Reaching a target effective electron mass in GaN (wurtzite) by adjusting the share of Ga replaced by Al

At what share of Ga replaced by Al does the effective electron mass of GaN (wurtzite) come to 0.273 mₑ, within 0.005 mₑ? Calculations with PBEsol in VASP answer this. The available settings are limited to 0, 33.3, 66.7, 83.3 and 100 %.

The first run, at 0 %, gives 0.170 mₑ.
The value from the first run, made at one end of the range of settings, is too low. The remaining candidates all lie on one side of it. Taking 66.7 % next, we get 0.276 mₑ.
This is close enough to the target, and no further runs are needed.
To hit 0.273 mₑ exactly, interpolation between the runs suggests a setting of about 64.8 %.